### Crystals that contain gallium: matching a target elastic constant C33

Target: an elastic constant C33 of 399.42 GPa, within 4.00 GPa. The candidates are 10 crystals that contain gallium. Their elastic constant C33 is calculated one by one with PET-MAD-S 1.6+D3(BJ) in UPET 0.3.1.

The table below shows the mean nearest-neighbour distance for each candidate. These values come from earlier calculations.

<table>
<tr><th>candidate</th><th>mean nearest-neighbour distance (Å)</th></tr>
<tr><td>Ga3As2P (P3m1)</td><td>2.40</td></tr>
<tr><td>AlGa2As3 (P3m1)</td><td>2.44</td></tr>
<tr><td>GaInP2 (P-4m2)</td><td>2.41</td></tr>
<tr><td>Ga7InTe3Se5 (P3m1)</td><td>2.51</td></tr>
<tr><td>GaSe (P-6m2)</td><td>2.45</td></tr>
<tr><td>Ga3InSb4 (P3m1)</td><td>2.66</td></tr>
<tr><td>GaInSeS (P-6m2)</td><td>2.50</td></tr>
<tr><td>GaCuSe2 (I-42d)</td><td>2.40</td></tr>
<tr><td>YSc2GaN4 (R3m)</td><td>2.23</td></tr>
<tr><td>AlGa4As5 (R3m)</td><td>2.44</td></tr>
</table>

Earlier results cover crystals that contain gallium. In them, a lower elastic constant C33 usually accompanies a larger mean nearest-neighbour distance. That trend guides which candidate comes next. The opening candidate is GaCuSe2, with a result of 88.41 GPa. This lies below the target. The search moves to a smaller mean nearest-neighbour distance. The candidate is YSc2GaN4 (2.23 Å), and it gives 397.93 GPa. The match is found. The search ends here, after two runs.